**Finding the biaxial strain in the (001) plane that gives AlInP2 (P-4m2) a desired mean nearest-neighbour distance**

For AlInP2 (P-4m2), the biaxial strain in the (001) plane is sought at which its mean nearest-neighbour distance comes to 2.450 Å, within 0.001 Å, by means of GFN1-xTB calculations performed with tblite. Calculations are available only at -0.8, 0, +0.8 and +1.6 %, so the answer can be given only in terms of these settings.

The search begins at 0 %, where the calculation yields 2.439 Å. The present value is too low. Given that stretching a crystal usually moves its atoms apart, the appropriate step is towards +1.6 %, and the run at that setting returned 2.450 Å. This falls within the tolerance around the target of 2.450 Å, so the search closes after two runs.